### Which biaxial strain in the (0001) plane gives Ti4TaC5 (R-3m) the wanted in-plane stress

At which biaxial strain in the (0001) plane does Ti4TaC5 (R-3m) have an in-plane stress of 8.002 GPa, within 0.900 GPa? The calculations below, done with PBEsol in VASP, answer this. Runs are possible only at -1.5, -0.75, +0.75 and +1.5 %.

Starting at -0.75 % gives -4.633 GPa. The value so far is too low. Since more stretching needs more tensile stress, the next run was +0.75 %, which gave 4.396 GPa. From a straight line through the last two points, the target falls at about +1.35 %. At +1.5 %, the nearest setting, the result is 8.559 GPa. The result is within the tolerance. The search is finished after three runs.